I looked for a crystal among 8 films with (001) faces that contain copper whose maximum atomic spin moment is 1.77 μB, allowing 0.05 μB either way, using PBEsol in FLEUR MaX-R8.1 on one candidate at a time.

Earlier calculations give the following density of states near the Fermi level for the candidates:

```
candidate,crystal structure,film,DOS within 0.2 eV of the Fermi level (states/eV per atom)
TiCoCu(001),–,"9 Å, Co at the surface",0.97
CoCu2(001),I4/mmm,11.0 Å,0.90
NiCu(001),–,"8 Å, Cu at the surface",1.23
CoCuAg(001),–,"11 Å, Ag at the surface",0.83
Ni2CuPt(001),–,"8 Å, Pt at the surface",1.42
FeNi2Cu(001),–,"9 Å, Cu at the surface",0.89
ZrTiCu(001),–,"11 Å, Ti at the surface",1.05
Co2Cu(001),P2/m,18.2 Å,1.08
```

The choice is guided by earlier results for films with (001) faces that contain copper, where a higher density of states near the Fermi level has mostly come with a smaller maximum atomic spin moment.

I start with Ni2CuPt(001), which gives 0.37 μB. The value falls short, so the next candidate is Co2Cu(001), with the lower density of states near the Fermi level of 1.08 states/eV per atom. I get 1.74 μB. That matches the target of 1.77 μB, so the search ends here after two runs.